The question addressed here was at which biaxial strain in the (001) plane the in-plane stress of MnCuSb (I-4m2) would equal -1.9 GPa to within 0.2 GPa. It was answered with MACE-MPA-0 calculations in MACE. The grid of settings comprised -2, -1, +1 and +2 % only.

At +1 %, the initial calculation yielded 0.9 GPa.

The value obtained so far was too high. Since more stretching needs more tensile stress, the next run used -1 %, which gave -0.9 GPa.

From the last two points, a linear estimate put the target at roughly -2.1 %. The closest setting, -2 %, was used next and gave -1.8 GPa.

With this result inside the tolerance, the search ended.